Searching crystals of four elements for a target Young's modulus

We seek, among 10 crystals of four elements, a crystal whose Young's modulus equals 113.87 GPa to within 3.00 GPa. Each candidate is computed in turn with SevenNet-0 in SevenNet 0.13.0.

Earlier calculations give the mean nearest-neighbour distance of each candidate, as listed below.

```
candidate    structure  mean nearest-neighbour distance (Å)
Al2Ga3InP6        P3m1                                 2.39
ScGaIn4N6         P3m1                                 2.10
Ti2NbAl5Co4         Pm                                 2.53
Al4NiAgIr2        Cmmm                                 2.61
Sc4ZrHfO10        Amm2                                 2.06
FeCo2MoP2        P-62m                                 2.24
TaVCdO6             Cm                                 1.87
AlGa7SbP7           Cm                                 2.39
Ag2Au2SeO         Amm2                                 2.26
ScTa2GaO8         Imm2                                 1.99
```

Earlier results for crystals of four elements indicate that those with a larger mean nearest-neighbour distance mostly have a lower Young's modulus, which is used to guide the search.

First in line is ScGaIn4N6, with a Young's modulus of 128.51 GPa. Next is FeCo2MoP2, whose mean nearest-neighbour distance of 2.24 Å is larger. Its result is 123.61 GPa. The linear estimate for mean nearest-neighbour distance is about 2.52 Å. Of the remaining candidates, Ti2NbAl5Co4 (2.53 Å) is nearest and returns 114.66 GPa. This crystal is the one sought, and the search ends after three runs.